One at a time, candidates from 15 crystals of space group Cmmm are calculated with PET-OMAD-S in UPET, until one shows a maximum zone-centre phonon frequency without LO shift of 254 cm⁻¹ within 20 cm⁻¹. Earlier calculations give the volume per atom of each candidate, as listed below.

<table>
<tr><th>candidate</th><th>volume per atom (Å³)</th></tr>
<tr><td>Cs2Ca2BrCl5</td><td>31.476</td></tr>
<tr><td>Mg4TeSeS2</td><td>20.287</td></tr>
<tr><td>TaWO4</td><td>11.323</td></tr>
<tr><td>TaWAs4</td><td>16.068</td></tr>
<tr><td>Cs2Ba2BrCl5</td><td>42.769</td></tr>
<tr><td>HfNb7N8</td><td>10.615</td></tr>
<tr><td>WMoO4</td><td>10.908</td></tr>
<tr><td>ZrTi2TaSi4</td><td>15.392</td></tr>
<tr><td>Ge3SnSe4</td><td>22.641</td></tr>
<tr><td>TaNb</td><td>17.615</td></tr>
<tr><td>Ta2O5</td><td>13.776</td></tr>
<tr><td>Ca3CdO4</td><td>13.342</td></tr>
<tr><td>AlW</td><td>15.056</td></tr>
<tr><td>VWO4</td><td>10.268</td></tr>
<tr><td>NbWO4</td><td>11.326</td></tr>
</table>

The choice is guided by a trend seen in earlier results for crystals of space group Cmmm: those with a larger volume per atom mostly show a lower maximum zone-centre phonon frequency without LO shift.

For the first candidate, ZrTi2TaSi4, the result is 378 cm⁻¹. Since the value is too high, the search turns to a larger volume per atom, choosing Mg4TeSeS2 (20.287 Å³). It gives 355 cm⁻¹. A linear estimate places the target at a volume per atom of about 41.782 Å³. The nearest candidate still available is Cs2Ba2BrCl5, with 42.769 Å³, and its result is 225 cm⁻¹. To bring the value up, a crystal with a smaller volume per atom is chosen: Cs2Ca2BrCl5, at 31.476 Å³. It gives 265 cm⁻¹. This is the crystal the search was looking for, found after four runs.